At which biaxial strain in the (001) plane does ZrHfO4 (P-4m2) reach a band gap of 4.268 eV, within 0.007 eV? Runs with PBE in GPAW 26.7.0 answer this. The grid of settings is fixed at -1.5, -1, -0.5 and 0 %, so every run has to use one of these.

Starting at 0 %: 4.253 eV. Starting at an end of the range gave a value that was too low. That leaves settings on one side only. The next run uses −1 % and gives 4.326 eV. −1 % and 0 % bracket the target. Run at −0.5 % gives 4.290 eV. No setting meets the target. −0.5 % and 0 % are neighbours, and 4.268 eV lies between their results, but neither result is within tolerance. The closest is 0 % at 4.253 eV. A straight line between the two results reaches 4.268 eV at about −0.20 %.